We want to find the pressure at which Hf4WSi5 (R-3m) attains a mean nearest-neighbour distance of 2.63 Å, to within 0.01 Å. This is done with a series of calculations using PW91 in SIESTA 5.4.2. Runs can be made at 0, 3, 6, 9 and 12 GPa, but not at values in between or beyond these.

Starting at 9 GPa, we obtain 2.58 Å. The result up to this point is too low. It is known that pressure usually brings the atoms closer together, so the setting has to be shifted accordingly, and with 3 GPa the calculation gives 2.61 Å. From the last two points, a straight line hits the target at about -1.0 GPa. Running at 0 GPa, as close as the settings allow, yields 2.63 Å. The result is close enough to the target value of 2.63 Å to fall within the tolerance, and the search is complete after three runs.